We determine the biaxial strain in the (0001) plane at which Hf2Se3S (P3m1) has a mean nearest-neighbour distance of 2.6105 Å. The tolerance is 0.0010 Å. Calculations use PET-OMat-S+D3(BJ) as implemented in UPET. Calculations are available only at -3, -2, -1 and 0 %.

We begin with 0 %, which gives 2.6249 Å. The current result is too high. It is known that stretching a crystal usually moves its atoms apart. This points to -2 %, which yields 2.6112 Å. It matches 2.6105 Å within the tolerance. The search ends after two runs.